This section looks for the share of Ni replaced by Cu at which Mn2Ni5Pt (P4/mmm) has a density of states near the Fermi level of 1.08 states/eV per atom. A deviation of 0.01 states/eV per atom is allowed. The calculations use PBEsol in VASP 6.6.1. The calculations can only be done at 0, 5, 10 and 20 %.

I started at 0 %. This gives 1.11 states/eV per atom. A value above the target at the end of the range leaves only one direction open. The run with 10 % comes next and gives 1.01 states/eV per atom. Following a straight line through the last two points, the target lies near 3.0 %. The next run is therefore at 5 %. It gives 1.08 states/eV per atom. This value is close enough to 1.08 states/eV per atom. No further runs are needed.